Screening crystals of space group P4/mmm for a chosen basal-plane thermal expansion coefficient at 300 K

Which of 11 crystals of space group P4/mmm has a basal-plane thermal expansion coefficient at 300 K of 8.9 ×10⁻⁶/K, within 0.2 ×10⁻⁶/K? To answer this, the basal-plane thermal expansion coefficient at 300 K was calculated one candidate at a time using PBEsol in Quantum ESPRESSO 7.5. For each of the candidates, the bulk modulus had already been calculated previously, and the values are listed below.

| candidate | bulk modulus (GPa) |
|---|---|
| NbIr | 283.0 |
| Hf2CN | 273.6 |
| ZrTaC2 | 289.5 |
| TaW2Mo | 286.4 |
| TiTaC2 | 309.3 |
| SrAgO2 | 106.6 |
| TaAu | 219.8 |
| ScAlN2 | 226.6 |
| IrRu | 369.9 |
| K2NiCl4 | 14.8 |
| HfTaC2 | 299.8 |

The choice of candidates was guided by earlier results for crystals of space group P4/mmm, which show that those with a higher bulk modulus mostly have a smaller basal-plane thermal expansion coefficient at 300 K.

Starting with ZrTaC2, the basal-plane thermal expansion coefficient at 300 K comes out as 5.7 ×10⁻⁶/K.

Since the result is too low, I chose a crystal with a lower bulk modulus next, namely Hf2CN (273.6 GPa), and it gives 5.6 ×10⁻⁶/K.

The value for Hf2CN moved away from the target instead of toward it, so the bulk modulus is not the whole story, and further candidates were tried. Because the last result is too low, TaAu was taken next, as its bulk modulus of 219.8 GPa is lower, and the calculation gives 8.9 ×10⁻⁶/K.

This is close enough to the target of 8.9 ×10⁻⁶/K, so this crystal is the one that was sought, found after three runs.